This search finds the strain along [0001] under uniaxial stress for which the density of Ta4Fe2IrOs (R-3m) equals 16.453 g/cm³ within 0.010 g/cm³. Calculations: r2SCAN, the unnamed code. The search is limited to -3.6, -2.4, -1.2 and 0 %. Runs at other settings are not possible.

Starting at 0 % yields 16.383 g/cm³.

Because stretching a crystal usually lowers its density, a result that is too low calls for a move toward -2.4 %. That run gives 16.516 g/cm³.

A linear estimate from the last two runs points to about -1.3 %. We run the nearest setting, -1.2 %, and get 16.448 g/cm³.

That is close enough to 16.453 g/cm³. The search stops after three runs.